The biaxial strain in the (001) plane required for the volume per atom of Bi4AsBrO4 (C2/m) to reach 19.417 Å³, within a tolerance of 0.050 Å³, is located by a series of PBE runs in VASP. The search was confined to the discrete settings -3, -2, -1 and 0 %.

The first run, at 0 %, gives 20.089 Å³. −1 % was tried next, because the value so far was too high and stretching a crystal usually gives it more volume. It gave 19.825 Å³. Linear estimation based on the last two runs gives a setting of about −2.5 %. The run at −3 %, the closest available, results in 19.312 Å³. Since the target lies between the results at −3 % and −1 %, a run at −2 % is performed next, yielding 19.558 Å³. No setting meets the tolerance. The neighbouring settings −3 % and −2 % give results either side of the target of 19.417 Å³, but neither lies close enough. The nearer is −3 %, with 19.312 Å³, and a straight line between the two results reaches 19.417 Å³ at about −2.6 %.

All runs described above are listed in the table below in the order in which they were performed.

| strain (%) | volume per atom (Å³) |
|---|---|
| 0 | 20.089 |
| −1 | 19.825 |
| −3 | 19.312 |
| −2 | 19.558 |